Determination of the pressure that gives HfTi2Pb3O9 (Cmmm) the required volume per atom

The aim is to find the pressure at which the volume per atom of HfTi2Pb3O9 (Cmmm) reaches 12.984 Å³, within 0.030 Å³. This is determined by calculations with MACE-MPA-0+D3(BJ) in MACE. Calculations are available only at the following settings: 0, 2, 4, 6 and 8 GPa.

An initial calculation at 8 GPa yields 12.438 Å³. With the value too low, the relation that pressure lowers the volume per atom determines the side on which to continue. The run at 4 GPa returns 12.696 Å³. A linear estimate based on the last two results places the target near -0.5 GPa. The run is made at the closest available setting, 0 GPa, and yields 12.989 Å³. This result is within the tolerance, and the search ends after three runs.